## Adjusting strain along [110] under uniaxial stress to reach a chosen volume per atom for Al2Ga3Sb2As3 (I-4m2)

Aim: find the strain along [110] under uniaxial stress at which Al2Ga3Sb2As3 (I-4m2) has a volume per atom of 26.699 Å³, within 0.010 Å³. The runs use PBE in SIESTA. We can run at -0.75, 0, +0.75 and +1.5 % and at no other settings.

Starting at 0 %, the result is 26.613 Å³. +1.5 % was chosen next because stretching a crystal usually gives it more volume and the last value was too low. It comes out at 26.777 Å³. On a straight line through the last two results, the target would lie at about +0.79 %. The nearest setting to hand is +0.75 %. It gives 26.694 Å³. This meets the target of 26.699 Å³ to within the tolerance, and the search ends.